Finding the biaxial strain in the (001) plane at which LaC2 (I4/mmm) reaches a target Drude plasma energy

Which biaxial strain in the (001) plane gives LaC2 (I4/mmm) a Drude plasma energy of 5.663 eV? We accept results within 0.010 eV. The calculations use the unnamed code with r2SCAN. We can only run the calculation at -1.2, 0, +1.2 and +2.4 %. No other settings are available.

Our first calculation is at 0 %. It yields 5.716 eV. This is too high. One run does not show which way to go, so we try +2.4 %. It gives 5.528 eV.

The linear estimate from the last two runs is about +0.7 %. The closest setting we can use is +1.2 %. There the result is 5.661 eV. This meets the target. The search is over after three runs.

All runs described above are listed here in order.

| strain (%) | Drude plasma energy (eV) |
|---|---|
| 0 | 5.716 |
| 2.4 | 5.528 |
| 1.2 | 5.661 |